In this section I look for the biaxial strain in the (001) plane that brings the density of states near the Fermi level of RuO2 (rutile) to 0.601 states/eV per atom, within 0.010 states/eV per atom, with calculations done in VASP 6.6.1 at the LDA level. Only the settings 0, +1, +2 and +3 % were available for the runs.

A first run was made at +3 % and gave 0.761 states/eV per atom. Run one used an end setting and came out too high. That leaves settings on one side only. Next is +1 %, which gives 0.601 states/eV per atom. That is within the tolerance, so this run concluded the search.